# In-plane stress of TiSi2O6 (C222) as a function of biaxial strain in the (001) plane

The task is to locate the biaxial strain in the (001) plane for which the in-plane stress of TiSi2O6 (C222) equals 0.89 GPa, with a tolerance of 0.20 GPa. All runs use MACE-MPA-0 in MACE. Runs can be carried out at -1.5, -0.75, +0.75 and +1.5 %, and at no other settings.

For the first run, at -0.75 %, the value obtained is -0.78 GPa. As the result is too low and more stretching needs more tensile stress, the search moves to +0.75 %. That run gives 0.77 GPa. In total two runs were needed, as this result falls within the tolerance.